### Finding a target ionisation energy among films that contain selenium

Among 12 films that contain selenium, we look for one with an ionisation energy of 4.801 eV, within 0.060 eV. We calculate candidates one by one with r2SCAN in the unnamed code. We already know the mean nearest-neighbour distance of each candidate from previous calculations. The values are as follows.

| candidate | crystal structure | film | mean nearest-neighbour distance (Å) |
|---|---|---|---|
| Ag2SnSeS2(100) | Cmc2_1 | 6.1 Å | 2.4253 |
| Cd5Se4S(100) | Imm2 | 4.3 Å | 2.5345 |
| Be4CdSe2S3(11-20) | R3m | 5.4 Å | 2.1155 |
| Cd3SeS2(100) | Imm2 | 8.4 Å | 2.5081 |
| Zn2SeS(11-20) | P3m1 | 9.7 Å | 2.3335 |
| Sc2GeTe3Se(010) | Imm2 | 5.8 Å | 2.7035 |
| Ag2SeO4(001) | Fddd | 9.4 Å | 1.8631 |
| ZnCd4Te4Se(100) | I-4m2 | 9.0 Å | 2.6888 |
| Zn3Hg2SeS4(11-20) | R3m | 7.9 Å | 2.3568 |
| ScInSe2(11-20) | R3m | 5.7 Å | 2.6400 |
| RuPSe(010) | P2_1/c | 5.9 Å | 2.3088 |
| Ba2CoAg2Se2O2(100) | I4/mmm | 4.0 Å | 2.3487 |

For films that contain selenium, earlier results link a larger mean nearest-neighbour distance to a lower ionisation energy in most cases. We let this steer the search.

First we calculate RuPSe(010), which gives an ionisation energy of 5.061 eV. The value is too high. Next comes Zn3Hg2SeS4(11-20), whose mean nearest-neighbour distance of 2.3568 Å is larger, and it gives 6.064 eV. Contrary to the rule of thumb, Zn3Hg2SeS4(11-20) takes us further from the target. Clearly, the mean nearest-neighbour distance is not all that counts. We need a lower value, so we choose ScInSe2(11-20), with a larger mean nearest-neighbour distance of 2.6400 Å. Its result is 4.956 eV. A straight line through the last two results puts the target at a mean nearest-neighbour distance of about 2.6796 Å. Of the candidates left, ZnCd4Te4Se(100) comes nearest (2.6888 Å), and it gives 5.548 eV. The result for ZnCd4Te4Se(100) moves away from the target, against the rule of thumb, so the mean nearest-neighbour distance does not decide everything. We need a lower value, so we choose Sc2GeTe3Se(010), with a larger mean nearest-neighbour distance of 2.7035 Å. Its result is 4.777 eV. This crystal meets the requirement, and we end the search.